Finding the strain along [0001] under uniaxial stress that gives MnFeTe2 (P-3m1) the wanted uniaxial stress

This search concerns MnFeTe2 (P-3m1). We want the strain along [0001] under uniaxial stress at which its uniaxial stress is 0.38 GPa, within 0.05 GPa. All runs use CHGNet 0.3.0 in the chgnet package. Pick the setting from this list: -1, -0.5, +0.5 and +1 %. Other values cannot be run.

At -1 %, the first run gives -0.45 GPa. The value so far is too low. Since more stretching needs more tensile stress, we move to -0.5 %. It gives -0.25 GPa. A straight line through the last two runs reaches the target at about +1.07 %. The nearest available setting is +1 %. It gives 0.57 GPa. A linear estimate from the last two runs gives about +0.65 %. The nearest setting available is +0.5 %. There we get 0.40 GPa. This lies within the tolerance. The search took four runs.